Among 10 crystals of three elements, one is sought whose transverse speed of sound is 4.0 km/s, within 0.1 km/s. Each candidate is calculated in turn, using PBEsol+D3 in SIESTA 5.4.2.

The table below lists the mean atomic mass of each candidate. These values are already known.

```
candidate,mean atomic mass (u)
Ga3AlAs4 (P-43m),67
Mg4TeS3 (P3m1),40
Zn4TeSe3 (P-43m),78
CaCdF4 (Pmmn),38
Ga3BAs4 (P-43m),65
Mg3Te2S (I-4m2),60
In2HgS4 (I-4),80
MgCdTe2 (R3m),98
Mg4SeO3 (Pm-3m),28
LiZnN (half-Heusler),29
```

For crystals of three elements, a higher mean atomic mass mostly goes with a lower transverse speed of sound. The search uses this as a guide.

The search starts with Ga3BAs4. It gives 3.1 km/s. The result is too low. The next candidate is CaCdF4, with a lower mean atomic mass of 38 u. It gives 2.7 km/s. The result for CaCdF4 goes the wrong way. The mean atomic mass is therefore not the only factor. The search continues. As the result falls short of the target, Mg4SeO3, with a lower mean atomic mass of 28 u, is calculated next and gives 4.7 km/s. On a straight line through the last two points, the target lies at a mean atomic mass of about 32 u. LiZnN, with 29 u, is nearest among those left. Its result is 4.0 km/s. That matches the target. No further crystal needs to be checked.